**Pressure as a means of setting the density of ZrHfO4 (P-4m2)**

The question taken up next concerns ZrHfO4 (P-4m2): which pressure gives it a density of 8.68 g/cm³, to within 0.02 g/cm³? It is settled by calculations with PBEsol in VASP 6.6.1. Calculations are available at 0, 3, 6, 9 and 12 GPa and at no other settings.

The first run, at 0 GPa, gives 8.44 g/cm³. So far the result is too low. It is known that pressure raises the density, and this points the search toward 3 GPa. The value there is 8.57 g/cm³. A straight line through the last two runs reaches the target at about 5.5 GPa. The nearest available setting is 6 GPa, which gives 8.68 g/cm³. With 8.68 g/cm³ at 6 GPa, the target of 8.68 g/cm³ is reached within the tolerance. The search took three runs.

Each of the runs discussed so far appears in the table that follows, arranged in order of execution.

```
pressure (GPa)  density (g/cm³)
0                          8.44
3                          8.57
6                          8.68
```